# Searching among crystals that contain indium for a given minimum direct gap

In this exercise, the minimum direct gap of 10 crystals that contain indium is calculated candidate by candidate with LDA in Elk 10.4.9, until one is found at 2.17 eV within 0.07 eV. Before these calculations, the structures were relaxed with a different method, PBE.

The table below gives the mean atomic mass of every candidate, which is known beforehand.

```
candidate	mean atomic mass (u)
AlInAs2 (P-4m2)	72.9
Ga2InAsP2 (I-4m2)	65.2
ScInN2 (P4/mmm)	46.9
InAlN2 (P4/mmm)	42.5
InP (wurtzite)	72.9
YIn2N3 (Immm)	60.1
ScInN2 (R-3m)	46.9
ScAlInN3 (P3m1)	38.1
YAlInN3 (P3m1)	45.5
GaIn3P4 (P-43m)	67.3
```

The choice is guided by a tendency seen in earlier results for crystals that contain indium: a higher mean atomic mass mostly goes with a smaller minimum direct gap.

We begin with AlInAs2, for which the calculation gives 0.27 eV.

The value lies below the target, which points to a crystal with a lower mean atomic mass. For YAlInN3, with 45.5 u, the result is 1.87 eV.

A straight line through the last two results puts the target at a mean atomic mass of about 40.4 u. Of the remaining candidates, InAlN2 comes nearest (42.5 u), and it gives 2.14 eV.

The value is within the tolerance of the target, and this crystal is the one sought.